On the pressure needed for a given band gap in Si (P6_3/mmc)

For Si (P6_3/mmc), the aim is a band gap of 0.366 eV, within 0.009 eV, and the pressure needed for it is sought through calculations with PBE in Elk 10.4.9. The structures used here had been relaxed beforehand with PBEsol. Runs could be performed at 0, 2, 4 and 8 GPa and at no other settings.

A first calculation at 0 GPa gives 0.411 eV. With the first run placed at the extreme end of the range and its result too high, the search could only move in one direction. 4 GPa was therefore tried next, giving 0.322 eV. The last two runs, joined by a straight line, point to about 2.0 GPa. The closest available setting, 2 GPa, gives 0.365 eV. Since this is within the tolerance of the target value, the search was complete after three runs.